### Finding the pressure that gives Sr2ScS3F (I4mm) the wanted lattice parameter a

Here's the question: at which pressure does the lattice parameter a of Sr2ScS3F (I4mm) reach 4.958 Å, to within 0.006 Å? We answer it with SevenNet-0 calculations in SevenNet. Here the choice is fixed in advance: a run is possible at 0, 1.5, 3 and 4.5 GPa and at no other setting.

At 0 GPa, the first calculation comes out at 5.001 Å. We are too high at this point. The physics helps here: pressure usually shortens the lattice parameters. So we move to 3 GPa, and that gives 4.912 Å. A linear estimate from the last two runs points to about 1.4 GPa. Taking the nearest available setting, 1.5 GPa, we get 4.954 Å. Here the result is inside the tolerance, and the search is done after three runs.